This search goes through 13 crystals that contain nitrogen to find one with a mean nearest-neighbour distance of 1.983 Å, within 0.020 Å. Candidates are calculated one by one with vdW-DF-C09, using SIESTA 5.4.2.

For every candidate, the mean atomic mass is already known. It is listed in the table below.

| candidate | structure | mean atomic mass (u) |
|---|---|---|
| InAlN2 | P-4m2 | 42 |
| AlN | P-6m2 | 20 |
| Si3N4 | I-43d | 20 |
| Si3N4 | Fd-3m | 20 |
| HfV3N4 | Cmmm | 48 |
| HfNbMoN3 | Imm2 | 68 |
| TiNF | half-Heusler | 27 |
| BN | wurtzite | 12 |
| InN | zinc blende | 64 |
| Ni2CN | P4/mmm | 36 |
| Ta5MoN6 | P-6m2 | 90 |
| LiH2N | P4_2/ncm | 6 |
| Al2GaP2N | P3m1 | 33 |

Earlier results for crystals that contain nitrogen show that those with a higher mean atomic mass mostly have a larger mean nearest-neighbour distance. This rule guides the choice of the next candidate.

Candidate 1 is InN, with a calculated mean nearest-neighbour distance of 2.180 Å.

The value exceeds the target, so a crystal with a lower mean atomic mass comes next. For InAlN2, with 42 u, the result is 1.986 Å.

The value is within the tolerance. This crystal is therefore the one sought, and the search ends after two runs.